Finding the biaxial strain in the (0001) plane at which the volume per atom of HfTi2W3N6 (P3m1) is 10.18 Å³, within 0.03 Å³, took several PET-OMAD-S calculations in UPET 0.3.1, which I describe below. I should add that I can only run the calculations at -2, -1, 0, +1 and +2 % and at nothing in between.

At 0 %, the first calculation came out at 10.06 Å³. Since the value was too low and stretching a crystal usually gives it more volume, the sensible next step was +2 %. It gave 10.32 Å³.

A straight line through the last two runs reaches the target at about +0.9 %, and the nearest setting available is +1 %, which gave 10.19 Å³. Since this lies within the tolerance, the search was complete after three runs.